Using PBE in VASP, the lattice parameter c of Sc7InN8 (P2/m) is calculated at several values of the pressure until it comes to 10.541 Å, within 0.010 Å. Only the following settings can be run: 0, 3, 6 and 12 GPa.

The first run, at 0 GPa, gives 10.638 Å.

The value so far is too high. Since pressure usually shortens the lattice parameters, the next setting should lie on the side that corrects this, so the next run uses 3 GPa. It gives 10.585 Å.

A linear estimate through the two latest runs points to about 5.5 GPa. Taking the nearest setting, 6 GPa, we obtain 10.535 Å.

With this, the target 10.541 Å is met within the tolerance. The search is complete.

The table below lists all runs described above, in the order in which they were made.

```
pressure (GPa)   c (Å)
0               10.638
3               10.585
6               10.535
```